### Selection from crystals of space group P-3m1 by minimum direct gap

The question was which of 12 crystals of space group P-3m1 has a minimum direct gap of 0.4 eV, within 0.1 eV. The minimum direct gap was calculated with LDA in Quantum ESPRESSO 7.5, for one candidate at a time. All structures used here had first been relaxed with PBE+D3(BJ).

Below, each candidate is given with its mean atomic mass, which was known in advance.

| candidate | mean atomic mass (u) |
|---|---|
| CaH2O2 | 14.82 |
| HfSb2H2O6 | 47.27 |
| ZnB2I8 | 100.20 |
| HfSnSe4 | 102.18 |
| HfSn4S10 | 64.93 |
| ZrHf2S6 | 71.17 |
| ZrHfS4 | 66.33 |
| ZrSn4S10 | 59.11 |
| Mg4H2O5 | 16.29 |
| ZrSn4Se10 | 90.38 |
| HfSnS4 | 70.91 |
| Al2SeS | 41.25 |

Earlier results for crystals of space group P-3m1 show that those with a higher mean atomic mass mostly have a smaller minimum direct gap, and this was used to guide the choice of candidates. A value of 2.8 eV was obtained for HfSb2H2O6, the first candidate. To bring the result down, ZnB2I8 was taken next, as its mean atomic mass of 100.20 u is higher. It gave 0.4 eV. This crystal is therefore the one that was looked for, and the search was ended there.